### Finding the pressure that gives W5Mo3 (P2) the wanted density

Our question is this: which pressure brings the density of W5Mo3 (P2) to 15.835 g/cm³, to within 0.040 g/cm³? To find out, we run calculations with PBE in VASP 6.6.1. One practical point before we go on: calculations can be done only at 0, 4, 8, 12 and 16 GPa.

We start at 0 GPa and get 15.624 g/cm³. Our result is too low, so we need to move the setting. We know that pressure raises the density. That points us to 8 GPa, which gives 16.040 g/cm³. A straight line through the last two runs reaches the target at about 4.1 GPa. The nearest setting available is 4 GPa, and it gives 15.836 g/cm³. This falls within the tolerance, so the search is finished.